# Tuning the minimum direct gap of Li2PNO2 (Cmc2_1) by biaxial strain in the (010) plane

We search for the biaxial strain in the (010) plane that brings the minimum direct gap of Li2PNO2 (Cmc2_1) to 5.776 eV ± 0.020 eV, using PBEsol in VASP 6.6.1. The accessible settings are limited to 0, +1, +2 and +3 %.

A first calculation at +2 % returns 5.566 eV. This is too low, and one run does not show which way to go. A second run at +3 % gives 5.448 eV. The last two runs, joined by a straight line, point to about +0.2 %. At 0 %, the nearest setting available, the result is 5.785 eV. This meets the target within the tolerance, which ends the search.